### Density of BaHfAl4 (F-43m) as a function of biaxial strain in the (111) plane

The biaxial strain in the (111) plane at which the density of BaHfAl4 (F-43m) reaches 5.59 g/cm³, within 0.01 g/cm³, is sought by calculations with MACE-MPA-0 in MACE 0.3.16. Runs are restricted to -1, 0, +1 and +2 %.

A first run is made at 0 % and gives 5.66 g/cm³. The value obtained so far is too high. Since stretching a crystal usually lowers its density, +1 % was run next, and 5.59 g/cm³ was obtained. This lies within the tolerance of the target, and the search is stopped here.